Which of 10 crystals that contain oxygen has a longitudinal speed of sound of 5.177 km/s, within 0.070 km/s? The longitudinal speed of sound is calculated with MACE-MPA-0 in MACE 0.3.16, one candidate at a time.

The following values of volume per atom come from earlier calculations on the candidates.

\begin{tabular}{lr}
\hline
candidate & volume per atom (Å³) \\
\hline
SrCrO4 (I4\_1/amd) & 16.16 \\
GaIn2Cu3O6 (P-3m1) & 13.40 \\
Zn3TeO2 (Cmc2\_1) & 16.34 \\
MgZn2CdO4 (Amm2) & 14.07 \\
CaIrSO2 (P4/mmm) & 15.26 \\
Ga2InBiO6 (P-3m1) & 12.87 \\
BaCaTa2O6 (Fm-3m) & 13.55 \\
MgHgO2 (P3m1) & 15.01 \\
LaSeO (Cmce) & 20.96 \\
Ba2CdHgO4 (Pmn2\_1) & 18.32 \\
\hline
\end{tabular}

Among crystals that contain oxygen, a larger volume per atom has mostly gone with a lower longitudinal speed of sound in earlier results. The search uses this to pick the next candidate.

The first candidate is Zn3TeO2, with a longitudinal speed of sound of 4.439 km/s. With the value too low, the next candidate is MgZn2CdO4, with a smaller volume per atom (14.07 Å³). It yields 5.197 km/s. This is the crystal sought. The search took two runs.